Choosing the thickness of a hydrogen-capped film with (001) faces for Ge (diamond) to reach a set minimum direct gap

The question here is at which thickness of a hydrogen-capped film with (001) faces the minimum direct gap of Ge (diamond) reaches 0.570 eV, within 0.090 eV. We answer it with PBEsol calculations in CP2K 2026.2. We were able to run the calculations at 4.3, 10, 15.6 and 21.3 Å, and at no other settings.

Starting at 10 Å, we obtain 0.954 eV. The value is above the target. Since one run alone does not indicate the direction, we try 4.3 Å, which gives 2.047 eV. Moving the other way, to 15.6 Å, gives 0.515 eV. This lies within the tolerance, which completes the search.